We're searching for the biaxial strain in the (0001) plane that gives CoAg (R-3m) a Fermi velocity of 4.55 ×10⁵ m/s, plus or minus 0.02 ×10⁵ m/s, by running r2SCAN-L in VASP 6.6.1 at several settings. We took the structures as relaxed with PBEsol and then ran the calculations on them. The set of possible runs is limited to -0.8, 0, +0.8 and +1.6 %.

Starting at +0.8 %, the result is 4.66 ×10⁵ m/s.

The result is too high. To find out which direction helps, we make a second run at -0.8 %, which comes out at 4.85 ×10⁵ m/s.

Using a straight line through the two latest runs, we'd expect the target at about +1.73 %. We run the nearest setting, +1.6 %, and get 4.54 ×10⁵ m/s.

This is close enough to the target of 4.55 ×10⁵ m/s, and we can stop.